The effective hole mass of crystals of space group P3m1 and the search for a wanted value

The question here is which of 10 crystals of space group P3m1 has an effective hole mass of 0.42 mₑ, within 0.02 mₑ. The effective hole mass is calculated with SCAN in GPAW, for one candidate at a time.

Earlier calculations provide the band gap for every candidate, as collected below.

| candidate | band gap (eV) |
|---|---|
| GaBP2 | 0.60 |
| GaBN2 | 3.59 |
| AlGa2AsP2 | 1.84 |
| ScBN2 | 2.48 |
| InBN2 | 1.16 |
| Zn2TeS | 0.69 |
| Cd2TeS | 0.39 |
| Al3AsP2 | 1.67 |
| AlBN2 | 4.85 |
| GaAlN2 | 3.33 |

The candidates are chosen with a rule drawn from earlier results for crystals of space group P3m1, in which those with a larger band gap have mostly shown a larger effective hole mass. Taking Cd2TeS as the first candidate, we obtain an effective hole mass of 0.22 mₑ. Being too low, this points towards a larger band gap. The candidate InBN2, with a band gap of 1.16 eV, gives 0.42 mₑ. The calculation for InBN2 gives 0.42 mₑ, which meets the target, so InBN2 is the crystal sought.